We seek the strain along a shortest lattice vector under uniaxial stress that brings the film height of As2Te3 (single layer) to 6.461 Å, within 0.006 Å, using PET-MAD-S 1.6+D3(BJ) calculations in UPET 0.3.1. Given: calculations can be carried out at -1.5, -0.75, 0, +0.75 and +1.5 % and at no intermediate or further setting.

First result, at 0 %, is 6.403 Å.

The result falls short of the target. To find the direction, a second run is made at +1.5 %, giving 6.350 Å.

Estimate (straight line, last two runs): −1.64 %. Available setting closest to it: −1.5 %, with 6.462 Å.

That meets the target of 6.461 Å within the tolerance, so no further run is needed.